We look for an electron affinity of 2.6 eV, within 0.1 eV, among 11 films that contain strontium. The electron affinity is calculated with HSEsol in VASP 6.6.1, one candidate at a time. The geometry of each crystal was relaxed earlier, using PBEsol.

Here is the band gap of each candidate, as found in earlier calculations.

```
candidate          crystal structure                     film  band gap (eV)
Sr3Pb2S5(001)                      –  15 Å, Pb at the surface          1.851
SrS(001)                           –  15 Å, Sr at the surface          3.312
SrF2(111)                   fluorite                    6.7 Å          8.237
SrTe(110)                  rock salt                    7.0 Å          1.656
SrInP(001)                         –   9 Å, In at the surface          0.583
SrCd2As2(0001)                 P-3m1                   22.0 Å          0.956
Sr2Zn2SbAsF2(100)                  –   8 Å, Sb at the surface          1.086
Sr3Zn2S5(001)                      –  15 Å, Zn at the surface          0.991
SrCdF4(11-20)                   R-3m                    7.9 Å          6.042
SrZnAsF(100)                       –   8 Å, As at the surface          1.728
Sr2TiO4(001)                  I4/mmm                   18.8 Å          3.494
```

To choose, we use what earlier results show for films that contain strontium. Those with a larger band gap mostly have a smaller electron affinity.

1. We start with SrCdF4(11-20). The result is 2.1 eV.
2. This is too low, so we go to a crystal with a smaller band gap. That is Sr2TiO4(001), with 3.494 eV. Its result is 1.6 eV.
3. The rule of thumb fails for Sr2TiO4(001). Its result is further from the target. Other things matter besides the band gap. We go on. We are below the target. So we look for a smaller band gap. SrZnAsF(100), at 1.728 eV, gives 2.3 eV.
4. The linear estimate from the last two results is a band gap of about 0.971 eV. SrCd2As2(0001), at 0.956 eV, is the nearest one left. Its result is 3.6 eV.
5. A linear estimate through the last two points gives a band gap of about 1.550 eV. Among the remaining crystals, SrTe(110) is nearest (1.656 eV). We get 2.6 eV.

This is the crystal we were looking for.